For GeS (Pnma), we look for the strain along [001] under uniaxial stress at which the transverse strain equals 0.354 % within 0.030 %. Each run uses r2SCAN+rVV10 in the unnamed code. We can run the calculation only at -1.6, -0.8, +0.8 and +1.6 %.

The search opens with a run at +1.6 %. It yields -0.305 %. The value so far is too low. Since a crystal that is stretched in one direction usually shrinks across it, the next run moves to -0.8 %, which gives 0.173 %.

Drawing a straight line through the last two results, we expect the target at about -1.71 %. The nearest setting we can use is -1.6 %, which yields 0.349 %. With this value inside the tolerance, the search stops. It takes three runs in all.

The following table lists every run described above, in the order in which it was made.

```
strain (%)  transverse strain (%)
1.6                        -0.305
-0.8                        0.173
-1.6                        0.349
```